Adjusting the isotropic strain to set the pressure of PbO (P4/nmm)

The aim was to find the isotropic strain that brings the pressure of PbO (P4/nmm) to -3.45 GPa, within a tolerance of 0.09 GPa, on the basis of PBEsol calculations carried out in the unnamed plane-wave code. Runs can be carried out only at +1.2, +1.8, +2.4 and +3 %, with no intermediate settings.

We began at +1.8 %, which yields -2.33 GPa.

It is known that compressing the lattice raises the pressure. As the value reached so far is too high, the search moves to the side this points to, where +2.4 % gives -2.95 GPa.

The linear estimate based on the last two runs is about +2.88 %, and the closest setting that can be used, +3 %, gives -3.50 GPa.

The result lies close enough to -3.45 GPa to fall within the tolerance, and no further runs are needed.